The task is to find which of 12 gold-doped crystals has a substitution energy of 2.36 eV, within 0.20 eV. The substitution energy is calculated for one candidate at a time with PET-OMat-S in UPET. The table below collects the distance to the site's neighbours of all candidates, as obtained in earlier calculations.

| candidate | crystal structure | defect | mean distance to neighbours (Å) |
|---|---|---|---|
| Cu3Pt | Cu3Au type | Au-doped, cell of 32 atoms | 2.696 |
| LiAl | I4_1/amd | Au-doped, −0.75% biaxial strain in the (001) plane, cell of 32 atoms | 2.726 |
| SmCu4Ag | F-43m | Au-doped, cell of 24 atoms | 3.017 |
| NaZnSb | P4/nmm | Au-doped, cell of 24 atoms | 2.871 |
| PtIr | Pmmn | Au-doped, cell of 32 atoms | 2.808 |
| Na3In2Ag | Fd-3m | Au-doped, cell of 24 atoms | 2.967 |
| Mg4ZnO5 | R-3m | Au-doped, cell of 40 atoms | 2.292 |
| LiPd2Ge | Heusler | Au-doped, cell of 32 atoms | 2.671 |
| RuMo | WC type | Au-doped, cell of 36 atoms | 2.804 |
| ZrCuSi2 | P4/nmm | Au-doped, cell of 32 atoms | 2.605 |
| MoN | P6_3/mmc | Au-doped, cell of 32 atoms | 2.361 |
| Pd2Si | P-62m | Au-doped, cell of 27 atoms | 2.529 |

In gold-doped crystals, the substitution energy is mostly lower when the distance to the site's neighbours is larger, as earlier results show. The search uses this trend to pick candidates.

For Au-doped LiAl, the first candidate, the result is -0.32 eV.

Too low. The next candidate, Au-doped MoN, has a smaller distance to the site's neighbours of 2.361 Å and gives 5.25 eV.

From the last two results, a linear estimate puts the target at about 2.550 Å in distance to the site's neighbours. Among those left, Au-doped Pd2Si is nearest at 2.529 Å, and its result is 1.16 eV.

The search ends without a match. Based on the results so far and the rule that guided the search, the wanted crystal should have a distance to the site's neighbours between 2.361 Å and 2.529 Å, but none of the untried candidates falls in this range. The closest result came from Au-doped Pd2Si, with 1.16 eV.